Sought here is the biaxial strain in the (001) plane that gives AlGa2As3 (I-4m2) a density of 4.590 g/cm³ within 0.007 g/cm³. The values come from PET-MAD-S 1.6 in UPET. Sampling is restricted to 0, +1, +2 and +3 %, with nothing in between.

A first calculation at 0 % returns 4.736 g/cm³.

So far the result is too high. Because stretching a crystal usually lowers its density, the search turns to +1 %. The run there gives 4.686 g/cm³.

By a linear estimate, the target lies at about +2.9 %. Running at the nearest setting, +3 %, yields 4.593 g/cm³.

This falls within the tolerance, so the search for 4.590 g/cm³ ends with three runs.